At which number of layers does the minimum direct gap of PtS2 (CdI2 type) come to 1.9 eV? The tolerance is 0.1 eV. Runs are done with PBE+D3(BJ) in VASP. The choice is limited to 1, 2, 3 and 5 layers. Runs at other settings are not possible.

Starting point: 5 layers. Result: 0.9 eV. An extreme setting was used for the first run. The value it gave was too low. The search can only move one way from there. 2 layers came next. It gave 1.2 eV. The change was in the right direction. A further step to 1 layer gives 1.9 eV. This is within the tolerance. The search ends here.

Here are the runs, in the order in which they were done.

```
layers  minimum direct gap (eV)
5                           0.9
2                           1.2
1                           1.9
```